We have 13 films that contain indium and want the one whose band gap is 0.519 eV, within 0.060 eV. Each candidate gets its own PBEsol calculation in the unnamed code, one after another.

The earlier calculations give us the mean nearest-neighbour distance of every candidate, as the table shows:

```
candidate           crystal structure                    film  mean nearest-neighbour distance (Å)
La2GaIn(110)                   P4/mmm                  10.7 Å                                3.221
Ga3In2Sb5(11-20)                  R3m                   4.4 Å                                2.660
Al2GaIn3N6(010)                    Cm                  10.0 Å                                1.926
In2AsP(11-20)                     R3m                   4.2 Å                                2.526
GaInN2(010)                        Cm                   6.7 Å                                1.945
AlGaIn4As6(010)                    Cm                  18.9 Å                                2.516
In4AsP3(11-20)                   P3m1                   4.2 Å                                2.496
InNi2AuPd2Sb2(100)                  –  7 Å, Au at the surface                                2.501
In2Au3Sb5(11-20)                  R3m                   6.7 Å                                2.723
InSe(010)                        Pnnm                  22.1 Å                                2.676
Al2In2P3N(11-20)                 P3m1                   5.8 Å                                2.255
GaInTe2(11-20)                   R-3m                   6.3 Å                                2.801
Nb8In(110)                     I4/mmm                  20.8 Å                                2.789
```

For films that contain indium, earlier results show that the mean nearest-neighbour distance and the band gap mostly move in opposite directions, with a larger mean nearest-neighbour distance going along with a smaller band gap, and that guides the search.

First up is Nb8In(110), which gives 0.000 eV.

Since that is too low, AlGaIn4As6(010), with a smaller mean nearest-neighbour distance of 2.516 Å, is next. Result: 0.515 eV.

That settles it: this crystal is the one we were looking for.